The search covers 10 crystals of space group Pm, with the goal of a minimum direct gap of 1.8 eV to within 0.1 eV. Candidates are calculated one by one with PBE as implemented in Quantum ESPRESSO 7.5. The atomic positions and cell shapes were optimized in advance with another method, r2SCAN. The following table gives the known mean atomic mass of every candidate.

| candidate | mean atomic mass (u) |
|---|---|
| HfTi2SiO8 | 35.9 |
| Y2Tl2S3O | 87.3 |
| Ti3GeO8 | 28.7 |
| HfTi3O8 | 37.5 |
| K2Y2S3O | 46.0 |
| Mg2ZnCdO4 | 36.3 |
| Sn6Pb2Te2Se5S | 113.0 |
| Cs2Y2S3O | 69.5 |
| Rb2Y2S3O | 57.6 |
| Ge2Sn6Te2Se5S | 96.2 |

Among crystals of space group Pm, a higher mean atomic mass has mostly gone with a smaller minimum direct gap in earlier results, and the search makes use of this.

The search begins with Ti3GeO8, and the calculation gives 3.2 eV. Since the result is above the target, a crystal with a higher mean atomic mass is chosen next. This is Y2Tl2S3O, whose mean atomic mass is 87.3 u, and its result is 1.9 eV. After two runs, Y2Tl2S3O is found to meet the target, with a calculated value of 1.9 eV.